We want to find the biaxial strain in the (0001) plane at which Tl (hcp) has an in-plane stress of -0.368 GPa, allowing 0.050 GPa either way. Each run is a calculation with PBE in VASP. Runs are available at -1, -0.5, +0.5 and +1 % and at no other settings.

To begin, we try +0.5 %. The result is 0.232 GPa.

It helps to recall that more stretching needs more tensile stress. With the value too high, this points us toward -1 %, which gives -0.487 GPa.

Since -1 % and +0.5 % bracket the target, the next run goes in between, at -0.5 %. The result is -0.237 GPa.

The search ends without a match. The settings -1 % and -0.5 % sit next to each other, and the target of -0.368 GPa falls between their results, yet both miss the tolerance. Of the two, -1 % comes closest with -0.487 GPa. If we draw a straight line between the two results, it meets the target at roughly -0.76 %.